Finding the biaxial strain in the (001) plane that gives TaNbP2 (Imm2) a chosen mean nearest-neighbour distance

In this part I wanted to find out at which biaxial strain in the (001) plane the mean nearest-neighbour distance of TaNbP2 (Imm2) reaches 2.5244 Å, within 0.0020 Å. To answer this I ran calculations with PET-MAD-S 1.6 in UPET. I could only run the calculations at -2, -1, 0, +1 and +2 %.

At 0 %, where I began, the value came out as 2.5337 Å.

Because stretching a crystal usually moves its atoms apart, and my value was too high, I tried -2 % next and obtained 2.5096 Å.

A straight line through the last two runs reaches the target at about -0.8 %. The nearest setting I could use was -1 %, and it gave 2.5233 Å.

The result is within the tolerance, which ended the search after three runs.